**Finding the biaxial strain in the (001) plane that gives Cr3GaB4 (Pmmm) a chosen mean nearest-neighbour distance**

We seek the biaxial strain in the (001) plane at which Cr3GaB4 (Pmmm) has a mean nearest-neighbour distance of 1.9596 Å, to within 0.0005 Å, and we use PBEsol in GPAW 26.7.0 to find it. We can run the calculation only at 0, +1.2, +2.4 and +3.6 %.

The search opens with a run at 0 %. It yields 1.9502 Å. The value so far is too low. Since stretching a crystal usually moves its atoms apart, the next run moves to +1.2 %, which gives 1.9552 Å. Drawing a straight line through the last two results, we expect the target at about +2.3 %. The nearest setting we can use is +2.4 %, which yields 1.9581 Å.

The direction is correct, yet the step falls short. The next run, at +3.6 %, lies further on and yields 1.9599 Å. The result is close enough to the target of 1.9596 Å, so no further run is needed. An interpolation between the runs puts the exact value of 1.9596 Å near +3.40 %.

For reference, the next table gathers all of these runs in the sequence in which they were performed.

```
strain (%),mean nearest-neighbour distance (Å)
0,1.9502
1.2,1.9552
2.4,1.9581
3.6,1.9599
```